The aim is to find the biaxial strain in the (100) plane that brings the in-plane stress of TiTaV2C4 (P2/c) to 4.592 GPa within 1.000 GPa, using r2SCAN calculations performed in the unnamed code. The available runs are restricted to the settings -1.5, -0.75, +0.75 and +1.5 %.

At +1.5 %, the first run yields 9.242 GPa. The last value was too high. Because more stretching needs more tensile stress, the search continued at +0.75 %, where the value is 4.739 GPa. The result agrees with the target of 4.592 GPa within the tolerance, so no further run is needed.